The target is a mean nearest-neighbour distance of 2.1850 Å for Si2Ge2SnC (P3m1), within 0.0040 Å. To find the pressure that gives it, runs with r2SCAN in VASP were made. Runs are restricted to 0, 5, 10 and 15 GPa, and no intermediate settings can be computed.

The first run, at 0 GPa, gives 2.2150 Å. Because pressure usually brings the atoms closer together, a value that is too high calls for a move toward 10 GPa. The run there gives 2.1583 Å. The last two runs, joined by a straight line, point to about 5.3 GPa. Taking the nearest setting, 5 GPa, gives 2.1839 Å. Since the result falls within the tolerance of the target, the search ends.